This section searches 8 crystals of space group Cm that contain palladium for a Young's modulus of 58 GPa, with a tolerance of 4 GPa. The Young's modulus of each candidate is computed in turn with SevenNet 0.13.0 at the SevenNet-l3i5 level. Values of the volume per atom from earlier calculations are available for the candidates and are summarised below.

| candidate | volume per atom (Å³) |
|---|---|
| Ga2Pd3Sn2 | 19.4 |
| Fe3Co3Ni4Pd2 | 11.6 |
| Ni2PdPtIr4Si8 | 14.2 |
| MnFe2Ni2Pd | 12.5 |
| ZnNiAgPd | 14.7 |
| GaNiAgPd | 14.9 |
| NiCuAgPd | 14.2 |
| CoNiPd2 | 13.4 |

For crystals of space group Cm that contain palladium, earlier results indicate that the Young's modulus is mostly lower when the volume per atom is larger. This rule guided the next choice.

For the first candidate, CoNiPd2, the result is 160 GPa. Because the result is too high, Ga2Pd3Sn2 is calculated next, as its volume per atom of 19.4 Å³ is larger. It gives 44 GPa. Because the result is too low, ZnNiAgPd is calculated next, as its volume per atom of 14.7 Å³ is smaller. It gives 101 GPa. Since the value is too high, the next candidate should have a larger volume per atom. GaNiAgPd (14.9 Å³) is chosen and gives 60 GPa. Since the result agrees with 58 GPa, this crystal is the one that was looked for.